**Crystals of four elements: looking for a suitable formation energy**

I looked for one of 11 crystals of four elements with a formation energy of −0.42 eV/atom within 0.10 eV/atom, calculating the candidates one by one with PBE in VASP 6.6.1.

The mean atomic mass of each candidate, which was already available, is shown in the table that follows.

| candidate | mean atomic mass (u) |
|---|---|
| KYCr2O6 (P4/mmm) | 32.80 |
| LuMn2Fe2Ge2 (P2_12_12) | 77.40 |
| In6CoCu2Ag3 (P2/m) | 99.88 |
| La2TiBiO6 (R3) | 63.07 |
| Tl2GeI3Cl3 (R3m) | 107.60 |
| HfTi2Ta3N6 (Pmm2) | 75.09 |
| TiNbCrN3 (P3m1) | 39.13 |
| Ba2TiVO6 (P4/mmm) | 46.95 |
| Sc2CoSiN4 (P-6m2) | 29.12 |
| Nb3SnPb2O9 (P4/mmm) | 63.72 |
| AlAgPt2W12 (P2/m) | 170.69 |

Past results for crystals of four elements show the mean atomic mass and formation energy rising together for the most part, with a higher mean atomic mass generally meaning a higher formation energy. That shaped the order of the search.

I started with Nb3SnPb2O9, which came out at −1.99 eV/atom.

That is too low, so the next candidate had a higher mean atomic mass: Tl2GeI3Cl3, at 107.60 u. It gave −0.70 eV/atom.

The value falls short, which calls for a higher mean atomic mass. AlAgPt2W12, with 170.69 u, gave 0.13 eV/atom.

No luck, I'm sorry to say. The search is done, and whilst the results and the guiding rule suggest a mean atomic mass somewhere from 107.60 u to 170.69 u, there isn't an untried candidate within those bounds. Of everything tested, Tl2GeI3Cl3 came nearest, at −0.70 eV/atom.